Finding the biaxial strain in its plane that gives TiTaSnS6 (single layer) a set film height

At which biaxial strain in its plane does TiTaSnS6 (single layer) reach a film height of 2.709 Å, within 0.005 Å? r2SCAN calculations in VASP answer this. The available settings are 0, +1.2, +2.4 and +3.6 %, and no others.

Start at 0 %, which gives 2.813 Å. Since the first run, at an end setting, already gave a value that is too high, only one side is left. Next: +1.2 %, giving 2.779 Å.

A linear estimate puts the target at about +3.7 %, so +3.6 % is next and gives 2.711 Å. This matches 2.709 Å within the tolerance. The search ends after three runs.